This section determines the biaxial strain in the (0001) plane for which AlGa2InO6 (R3) has an in-plane stress of −2.33 GPa, with a tolerance of 0.40 GPa. The calculations were done with VASP 6.6.1 at the PBE level. Runs are limited to -1, -0.5, +0.5 and +1 %.

The search starts at −1 %, with a result of −4.38 GPa.

So far the value is too low. It is known that more stretching needs more tensile stress. The next setting is therefore −0.5 %, which gives −2.17 GPa.

This is within the tolerance, and the search ends.